How the pressure sets the lattice parameter a of GaInTeS (Fmmm)

For GaInTeS (Fmmm), we look for the pressure that brings the lattice parameter a to 6.849 Å, allowing a tolerance of 0.006 Å. Each run is a PET-OMat-S calculation in UPET. The settings open to us are limited to 0, 1, 2, 3 and 4 GPa, so only these can be considered.

The first run, at 0 GPa, gives 6.982 Å. We know that pressure usually shortens the lattice parameters. With the current value too high, this points to 1 GPa as the next setting, and the run there gives 6.938 Å. A linear estimate from the last two runs points to about 3.0 GPa. The nearest setting we can use is 3 GPa, and it gives 6.877 Å. By a linear estimate through the last two runs, the target lies near 3.9 GPa. The run at 4 GPa, the nearest available setting, gives 6.852 Å. This value is close enough to the target, so the search is finished.